This study identifies, by calculation, the biaxial strain in the (111) plane required for the Fermi velocity of NbC (rock salt) to equal 8.258 ×10⁵ m/s within 0.008 ×10⁵ m/s. All runs use PBE as implemented in FLEUR MaX-R8.1. Prior to these calculations, all structures were relaxed using PBEsol. Runs are available exclusively at -4.5, -3, -1.5 and 0 %, and no intermediate settings were examined.

The first calculation, at 0 %, gives 8.180 ×10⁵ m/s.

Because the first run, performed at the limiting setting, fell short of the target, the search is confined to one side, and -3 % is evaluated next, yielding 8.255 ×10⁵ m/s. This value meets the target within the tolerance, and no further calculations are required.